# Reaching a chosen mean nearest-neighbour distance in NaMgSb (P4/nmm) by adjusting the biaxial strain in the (001) plane

The target is a mean nearest-neighbour distance of 3.006 Å (within 0.001 Å) for NaMgSb (P4/nmm). Calculations with PBE in VASP locate the required biaxial strain in the (001) plane. The accessible settings are limited to -3.6, -2.4, -1.2 and 0 %.

The first run, at 0 %, gives 3.010 Å.
Because stretching a crystal usually moves its atoms apart, a result that is too high points to -2.4 % as the next setting. This run gives 3.003 Å.
Next comes -1.2 %, the setting closest to the linear estimate of about -1.4 %. It gives 3.006 Å.
Since this matches the target of 3.006 Å within the tolerance, no further runs are needed.